Identification of a crystal with a target band gap among crystals of space group C2/m

Calculations with vdW-DF2 in SIESTA 5.4.2 are used to search 8 crystals of space group C2/m for one with a band gap of 0.554 eV, within 0.060 eV. Only one candidate is calculated at a time. The crystal structures had been relaxed with PBE before these calculations were made.

The following table gives the known mean atomic mass of every candidate.

```
candidate   mean atomic mass (u)
ScInN2                     46.95
TaReSi4                    79.92
Sc8P3I3                    59.52
Sc5GaN6                    31.55
NaNiO2                     28.42
LiPS3                      26.82
Zr2PtSnS8                  62.73
Sr2LaTaAs4                 99.35
```

For crystals of space group C2/m, earlier results indicate that the band gap is mostly smaller where the mean atomic mass is higher. This trend is used in choosing the next candidate.

For ScInN2, taken first, the band gap comes out as 1.437 eV.

This is too high, so a crystal with a higher mean atomic mass is taken next: TaReSi4, whose mean atomic mass is 79.92 u. It gives 0.000 eV.

If the last two results are joined by a straight line, the target corresponds to a mean atomic mass of roughly 67.21 u. Among those not yet calculated, Zr2PtSnS8 (62.73 u) is nearest, and the result is 0.526 eV.

This result is within the tolerance of the target, so the search among the crystals is complete.